This entry searches 11 crystals of space group R-3m for one with a longitudinal speed of sound of 5.54 km/s, within 0.20 km/s. Each candidate is calculated in turn with PBE in SIESTA.

Each candidate's mean atomic mass is already available, as listed here.

| candidate | mean atomic mass (u) |
|---|---|
| Ti2Al3 | 35.34 |
| NaInSe2 | 73.94 |
| MgGeN2 | 31.24 |
| ZnCdO2 | 52.45 |
| Ge2SeS | 64.07 |
| CdSnS2 | 73.81 |
| RbKH2 | 31.65 |
| LiRhO2 | 35.46 |
| MgZnO2 | 30.42 |
| MgZnSe2 | 61.91 |
| BaSnS2 | 80.04 |

For crystals of space group R-3m, earlier results point to a simple pattern: the mean atomic mass and the longitudinal speed of sound tend to move in opposite directions. A higher mean atomic mass mostly means a lower longitudinal speed of sound, and the choice follows from that. Starting with BaSnS2, the calculation gives 4.26 km/s. That is below the target. Next comes Ge2SeS, with a lower mean atomic mass of 64.07 u, and it gives 4.83 km/s. Too low. Moving to a lower mean atomic mass, the next choice is ZnCdO2 (52.45 u), which yields 5.71 km/s. The answer is ZnCdO2, at 5.71 km/s. It took three runs to get there.